Selection by maximum zone-centre phonon frequency without LO shift among crystals that contain indium

The 9 crystals that contain indium are searched for a maximum zone-centre phonon frequency without LO shift of 292.2 cm⁻¹, within 20.0 cm⁻¹, by calculating one candidate at a time with PET-OMat-S in UPET 0.3.1. The volume per atom of each candidate is known from earlier calculations:

```
candidate   structure  volume per atom (Å³)
YInN2              Pm                  13.9
InAuSeS           R3m                  21.4
In5Sb2As2P         Cm                  31.6
AlIn2SbAs2      I-4m2                  29.5
ScAl2In2N5        R3m                  13.6
In2Ni3Sn2        C2/m                  18.2
Al3In2P5          R3m                  23.0
AlGa2InSb4       Amm2                  31.7
Al2Ga2InN5        R3m                  12.1
```

In earlier results for crystals that contain indium, the maximum zone-centre phonon frequency without LO shift is mostly lower where the volume per atom is larger. Candidates are chosen accordingly. For YInN2, the first candidate, the maximum zone-centre phonon frequency without LO shift is 545.1 cm⁻¹. The result is too high, so Al3In2P5 follows, with a larger volume per atom of 23.0 Å³. It yields 454.2 cm⁻¹. Since the value is too high, the search moves to a larger volume per atom: AlIn2SbAs2 (29.5 Å³), giving 317.1 cm⁻¹. A straight line through the last two results puts the target at a volume per atom of about 30.7 Å³. Of those left, In5Sb2As2P comes nearest (31.6 Å³) and gives 279.2 cm⁻¹. The value falls inside the tolerance, so the search stops with this crystal.